Search over pressure for a given lattice parameter a of In5Sb3As2 (R3m)

The aim of this series of runs is to find the pressure at which the lattice parameter a of In5Sb3As2 (R3m) reaches 4.487 Å, within 0.003 Å. Each run is a PBEsol calculation in SIESTA. Because runs are possible only at 0, 0.5, 1 and 2 GPa, any setting outside this list lies beyond what the data set can address.

At 0.5 GPa, the starting point, the calculation yields 4.502 Å.
The value so far was too high, and since pressure usually shortens the lattice parameters, the search moved to 1 GPa, which gave 4.488 Å.
This is within the tolerance of the target, so the search ended here after two runs.